We look for the biaxial strain in the (001) plane that gives Ge (diamond) a mean nearest-neighbour distance of 2.5264 Å, to within 0.0020 Å, using PBE in VASP. The setup allows runs at -2, -1, 0, +1 and +2 % and at no other settings.

Starting point 0 %. Result: 2.5037 Å. We know that stretching a crystal usually moves its atoms apart. With the value too low, the next setting is +1 %, and it returns 2.5143 Å.

We fit a straight line to the last two runs, which hits the target near +2.1 %. The run at +2 %, closest to that, gives 2.5251 Å. The result falls within the tolerance, and the search ends.